Take 11 crystals that contain gallium. We're looking for an effective hole mass of 0.133 mₑ, to within 0.009 mₑ. We compute one candidate at a time, with PBE+D3(BJ) in CP2K 2026.2.

Each candidate has a known band gap from earlier calculations. They are listed below.

| candidate | structure | band gap (eV) |
|---|---|---|
| Al2GaAs3 | I-4m2 | 1.269 |
| AlGa3P4 | R3m | 1.633 |
| GaTeCl | Pnnm | 2.113 |
| Ga3InS4 | P3m1 | 1.210 |
| Ga2TeSe | Cm | 0.663 |
| GaInSe2 | R3m | 0.318 |
| Ga2InN3 | I-4m2 | 0.575 |
| AlGa2As3 | C222_1 | 0.874 |
| GaAlN2 | R3m | 2.652 |
| Al2GaAsP2 | I-4m2 | 1.610 |
| Ga2AsP | Cm | 0.986 |

Here is a useful trend. Among crystals that contain gallium, when the band gap is larger, the effective hole mass is mostly larger too. Earlier results show this. We follow it.

The first run is AlGa3P4, and it gives 0.234 mₑ. Above target. Next is Ga2AsP, whose band gap is smaller, at 0.986 eV. We get 0.152 mₑ. Draw a straight line through the last two results. Target at a band gap of about 0.836 eV. So we take AlGa2As3, whose band gap is 0.874 eV. That gives 0.128 mₑ. That matches 0.133 mₑ. This is the one. It took three runs.